Calculations with optB88-vdW in VASP 6.6.1 are used to find at which pressure the density of ZrN (rock salt) equals 7.62 g/cm³, within 0.02 g/cm³. Calculations are available only at 0, 4, 8 and 16 GPa.

A first run at 4 GPa yields 7.31 g/cm³. The value found up to this point is too low. Pressure raises the density, so the search moves to 16 GPa, where the result is 7.61 g/cm³. The result is within the tolerance, and with that the search is complete after two runs.